Question: which of 12 crystals that contain gallium has a longitudinal speed of sound of 4.5 km/s, within 0.2 km/s? The longitudinal speed of sound is calculated for one candidate at a time, with MACE-MPA-0 in MACE. The table below gives the mean nearest-neighbour distance of the candidates as found in earlier calculations.

<table>
<tr><th>candidate</th><th>structure</th><th>mean nearest-neighbour distance (Å)</th></tr>
<tr><td>Sc8GaInN10</td><td>P-1</td><td>2.22</td></tr>
<tr><td>ScAlGa2N4</td><td>P2/m</td><td>2.11</td></tr>
<tr><td>GaIn3Sb4</td><td>Amm2</td><td>2.78</td></tr>
<tr><td>Ga2AgAsSe2</td><td>I-4m2</td><td>2.52</td></tr>
<tr><td>LuGaIn2O6</td><td>P-6m2</td><td>2.09</td></tr>
<tr><td>Al3Ga4BiAs6</td><td>I-4m2</td><td>2.50</td></tr>
<tr><td>Al2GaN3</td><td>P3m1</td><td>1.91</td></tr>
<tr><td>GaBiO3</td><td>C2/m</td><td>1.96</td></tr>
<tr><td>GaIn5As5P</td><td>P3m1</td><td>2.62</td></tr>
<tr><td>ScAl6Ga4InN12</td><td>P1</td><td>1.92</td></tr>
<tr><td>GaAlN2</td><td>R-3m</td><td>2.07</td></tr>
<tr><td>Al2GaSbP2</td><td>P3m1</td><td>2.42</td></tr>
</table>

Guide for the choice: in earlier results for crystals that contain gallium, a larger mean nearest-neighbour distance mostly comes with a lower longitudinal speed of sound.

Run 1 is ScAl6Ga4InN12. Result: 8.0 km/s.

To bring the value down, Al2GaSbP2 is chosen (mean nearest-neighbour distance 2.42 Å, larger). Result: 5.7 km/s.

By a straight-line estimate the target lies at a mean nearest-neighbour distance of about 2.68 Å. Next is GaIn5As5P (2.62 Å), the closest left: 4.0 km/s.

The last two results, joined by a straight line, point to a mean nearest-neighbour distance of about 2.56 Å. Taking Ga2AgAsSe2, at 2.52 Å, gives 3.8 km/s.

The rule of thumb fails for Ga2AgAsSe2: its result lies further off. The mean nearest-neighbour distance is only a rough guide. To bring the value up, Al3Ga4BiAs6 is chosen (mean nearest-neighbour distance 2.50 Å, smaller). Result: 4.5 km/s.

This is the crystal that was looked for, so the search stops here.